This protocol describes a search for the strain along [001] under uniaxial stress at which the mean nearest-neighbour distance of Al6AsP5 (Cm) equals 2.3991 Å within 0.0002 Å. All runs use GFN1-xTB in tblite 0.8.0. For this question, only the settings -2, -1, 0, +1 and +2 % are open to us in the runs.

At 0 %, the first calculation gives 2.3970 Å. Known from physics: stretching a crystal usually moves its atoms apart. With the current value too low, the search moves to +1 % and obtains 2.3985 Å. The last change helped but did not go far enough. Going on to +2 % gives 2.3991 Å. Since this value is within the tolerance, we stop here, after three runs.